### Search over biaxial strain in the (001) plane for a target density in Al2Mo (I4_1/amd)

We search for the biaxial strain in the (001) plane at which the density of Al2Mo (I4_1/amd) reaches 5.481 g/cm³ within 0.006 g/cm³, using PBE calculations in VASP 6.6.1. The available settings are limited to -1, 0, +1 and +2 %.

The search begins at +1 %, which gives 5.400 g/cm³. We know that stretching a crystal usually lowers its density. As the present value is too low, the search continues with -1 % and obtains 5.479 g/cm³. This lies within the tolerance of the target, and the search ends here.